For Al4Ni3Pt (P4/mmm), I look for the strain along [110] under uniaxial stress at which the mean nearest-neighbour distance comes to 2.493 Å, within 0.002 Å, using PBEsol in VASP 6.6.1. Keep in mind that the setup allows -4.5, -3, -1.5 and 0 % and nothing else.

My first run is at −3 %. It gives 2.485 Å. The value so far is too low. Since stretching a crystal usually moves its atoms apart, I move to −1.5 %, which gives 2.494 Å. It falls within the tolerance, which ends the search after two runs. Interpolating between the results, I estimate exactly 2.493 Å at about −1.67 %.